We want the biaxial strain in the (0001) plane at which the volume per atom of Ga2AsP (P3m1) reaches 22.4 Å³, within 0.1 Å³. r2SCAN calculations in VASP answer this. We restrict the search to the settings we can compute, which are 0, +1.5, +3 and +4.5 %.

The search starts at 0 %, with a result of 21.4 Å³. Physics points the way here: stretching a crystal usually gives it more volume. With the value too low, we pick +1.5 %. The result is 22.0 Å³. A straight line through the last two runs reaches the target at about +2.5 %. The nearest available setting is +3 %. It gives 22.5 Å³. We are within the tolerance now, and the search stops after three runs.